## Progress report: searching crystals that contain aluminium for a chosen band gap

Which of the 11 crystals that contain aluminium reaches a band gap of 5.415 eV, within 0.200 eV? We answer this by calculating candidates one at a time with mBJ in VASP. We did not relax the structures with the same method. They had been relaxed with PBEsol before these calculations.

The mean atomic mass is already known for each candidate and is listed in the table below.

```
candidate   structure  mean atomic mass (u)
ScAlIn2N4        P2/m                 44.70
AlCuS2          I-42d                 38.66
Al2GaInP4          P1                 45.30
Sc2AlGaO6       P-6m2                 28.26
Al3GaSb4         P3m1                 79.71
LuTa2AlO8          P2                 57.65
AlBSbAs           R3m                 58.62
Al2GeSnO6          R3                 34.13
Al5GaSbAs5         Pm                 58.42
Al2SiGeO7          Cm                 24.24
TaAlO4           Pbcn                 45.32
```

A useful guide comes from earlier results for crystals that contain aluminium: where the mean atomic mass is higher, the band gap is mostly smaller.

The first candidate is Al5GaSbAs5, and its band gap comes out as 1.508 eV. The result is below the target, which points to a crystal with a lower mean atomic mass. Next is Al2SiGeO7 (24.24 u), giving 5.440 eV. The result lies close enough to 5.415 eV, which makes this crystal the one we wanted. The search ended after two runs.